The task is to find the strain along [100] under uniaxial stress at which the uniaxial stress of NiPd3Si2Ge2 (Pm) reaches -1.175 GPa, within 0.200 GPa. This is determined by calculations with PBE in VASP. Permitted settings for the runs: -1.5, -0.75, +0.75 and +1.5 %.

The first run, at +0.75 %, gives 1.060 GPa. Given that the present value is too high and that more stretching needs more tensile stress, the appropriate next setting is -0.75 %. It gives -1.197 GPa. The deviation from the target is within the tolerance, which ends the search.